We search 11 crystals of four elements for an effective hole mass of 0.97 mₑ, within 0.03 mₑ. Each candidate is calculated in turn with PBEsol+D3(BJ) in GPAW. The crystal structures were relaxed beforehand with PBE+D3(BJ).

The minimum direct gap of each candidate is known from earlier calculations:

```
candidate           minimum direct gap (eV)
InBAsN (P-6m2)                          0.7
GaInSeS (R3m)                           0.7
Al2GaBN4 (P-6m2)                        2.0
In3SbSe4S2 (Cm)                         0.6
Al4TeSe2S (P3m1)                        1.2
CuSbBr2F2 (Pmn2_1)                      0.9
GaInSeS (P-6m2)                         0.6
AlBAsN (P-6m2)                          0.6
Ga6In2Se5S3 (P3m1)                      0.7
GaIn3Se2S2 (P3m1)                       0.5
Ga4TeSe2S (P3m1)                        0.5
```

The choice is guided by earlier results for crystals of four elements. In these, the effective hole mass is mostly larger where the minimum direct gap is larger.

The first candidate is CuSbBr2F2. Its effective hole mass comes out at 2.02 mₑ.

To bring the value down, a crystal with a smaller minimum direct gap is chosen. This is GaIn3Se2S2 (0.5 eV), which gives 0.17 mₑ.

This is too low. A crystal with a larger minimum direct gap is next: InBAsN, with 0.7 eV. It gives 0.98 mₑ.

This crystal matches the target. No further candidates are needed.